## Tuning the volume per atom of WMoS4 (Pm) by biaxial strain in the (001) plane

At which biaxial strain in the (001) plane does the volume per atom of WMoS4 (Pm) reach 17.52 Å³, within 0.03 Å³? Calculations with PBE+D3(BJ) in GPAW answer this. Calculations can be run at -1, -0.5, 0, +0.5 and +1 % only.

The search starts at 0 %, with a result of 17.27 Å³. The value so far is too low. Since stretching a crystal usually gives it more volume, the next run uses +0.5 %, which gives 17.39 Å³. A linear estimate through the last two results gives about +1.04 %. Nearest available is +1 %: 17.52 Å³. That is close enough to the target, so the search stops here.